**A target density among crystals that contain oxygen**

The target is a density of 2.65 g/cm³, with a tolerance of 0.10 g/cm³, among 10 crystals that contain oxygen. Each candidate is calculated in turn with revPBE in SIESTA.

The mean atomic mass is already known for every candidate and is listed below.

| candidate | mean atomic mass (u) |
|---|---|
| Ti3NbO8 (C2/m) | 30 |
| TiO2 (Pnma) | 27 |
| Ba3HfSn2O9 (P-3m1) | 65 |
| AlGaIn2O6 (R3) | 42 |
| CaLu2CrO6 (R-3) | 54 |
| HgAs2O6 (P-31m) | 50 |
| CaMgTi4O8 (Amm2) | 27 |
| Ba2SrTi3O9 (P4mm) | 43 |
| Sr3Hf2SnO9 (P-3m1) | 59 |
| LiBiO3 (R-3) | 53 |

Among crystals that contain oxygen, a higher mean atomic mass has mostly gone with a higher density in earlier results, and the search uses this as a guide.

First in line is Ti3NbO8, with a density of 4.50 g/cm³.

With the result too high, TiO2 follows, having a lower mean atomic mass of 27 u. It gives 2.58 g/cm³.

That makes it the crystal sought, and the search stops after two runs.